### Finding the strain along [010] under uniaxial stress that gives Si2GeN4 (P1) a chosen volume per atom

Our question is at what strain along [010] under uniaxial stress the volume per atom of Si2GeN4 (P1) reaches 11.12 Å³, allowing a tolerance of 0.01 Å³. To answer it, we run calculations with r2SCAN in the unnamed plane-wave code. Only -0.5, 0, +0.5 and +1 % are available as settings for the runs, and any answer must be chosen from among them.

We begin with a first run at -0.5 %, which gives 11.03 Å³. Since the result so far is too low and since stretching a crystal usually gives it more volume, the sensible next step is +0.5 %. Running it gives 11.08 Å³.

A straight line through the last two runs reaches the target at about +1.30 %. The nearest setting available is +1 %, and it gives 11.11 Å³. That result is close enough to the target, 11.12 Å³, and the search ends after three runs.

All the runs from this walk-through are gathered in the next table, listed from first to last.

| strain (%) | volume per atom (Å³) |
|---|---|
| -0.5 | 11.03 |
| 0.5 | 11.08 |
| 1 | 11.11 |